Problem: find a crystal among 8 films with (11-20) faces with an ionisation energy of 5.298 eV, within 0.050 eV. Method: calculate the ionisation energy with PBE+D4 in CP2K, candidate by candidate. These calculations use structures that had already been relaxed with PBEsol. From earlier calculations we know the band gap of each candidate. These values are collected below.

```
candidate        crystal structure   film  band gap (eV)
Ga2PN(11-20)                   R3m  7.0 Å          1.042
CaSb2O6(11-20)               P-31m  7.9 Å          1.587
GaAl3N4(11-20)                P3m1  6.3 Å          2.576
CdZnS2(11-20)                 P3m1  5.9 Å          2.365
GaAs(11-20)               wurtzite  8.0 Å          1.436
GaInSb2(11-20)                 R3m  8.9 Å          0.671
AlInTeC(11-20)                 R3m  3.6 Å          0.967
GaIn4As5(11-20)                R3m  8.5 Å          0.956
```

For films with (11-20) faces, earlier results show that band gap and ionisation energy mostly rise together: a larger band gap usually means a higher ionisation energy. The choice follows from this.

The first candidate is GaIn4As5(11-20), with an ionisation energy of 4.798 eV. The result is below the target. We therefore turn to a crystal with a larger band gap, namely CaSb2O6(11-20) (1.587 eV), and obtain 7.073 eV. The linear estimate from the last two results is a band gap of about 1.095 eV. Of the crystals left, Ga2PN(11-20), at 1.042 eV, is nearest, and it gives 5.288 eV. Its value matches the target of 5.298 eV within the tolerance, and the search stops after three runs.